Searching crystals that contain phosphorus for a target bulk modulus

This page follows a search among 15 crystals that contain phosphorus for a bulk modulus of 132.3 GPa, within 5.0 GPa. Each candidate gets its own SevenNet-l3i5 calculation in SevenNet 0.13.0. The following table gives the formation energy of the candidates, taken from earlier calculations.

```
candidate    structure  formation energy (eV/atom)
Al3Ga3PN5           P1                       −0.73
TaNbMo2P4         P3m1                       −0.87
AlIn3Bi2P2         R3m                       −0.03
Al2GaAsP2           Cm                       −0.53
MnFeCo2P2       Pmn2_1                       −0.61
Nb4AsP3           Pmm2                       −0.91
Al4As3P           Pmm2                       −0.54
B5As4P             R3m                       −0.11
Al3P3N8            P-6                       −0.78
TaWMo2As2P2         Pm                       −0.48
Al2GaIn2P5         R3m                       −0.41
BaFe2AsP          I4mm                       −0.73
Zn2Ge2AsP3          C2                       −0.21
Ni2PI           Pmn2_1                       −0.23
Al2Ga3InP6          Pm                       −0.46
```

Earlier results for crystals that contain phosphorus suggest a rule of thumb. If the formation energy is higher, the bulk modulus is mostly lower, and this steers the search.

We start with Zn2Ge2AsP3, which gives 69.2 GPa.

This is too low, so we move to a crystal with a lower formation energy: Al2GaAsP2, with −0.53 eV/atom. It gives 75.8 GPa.

Since the value is too low, we try Al3P3N8, which has a lower formation energy (−0.78 eV/atom). It gives 190.3 GPa.

From the last two points, a straight line gave about −0.65 eV/atom for the formation energy at the target. MnFeCo2P2, with −0.61 eV/atom, was nearest among those left and gave 132.7 GPa.

That makes this crystal the one we want, and we stop here.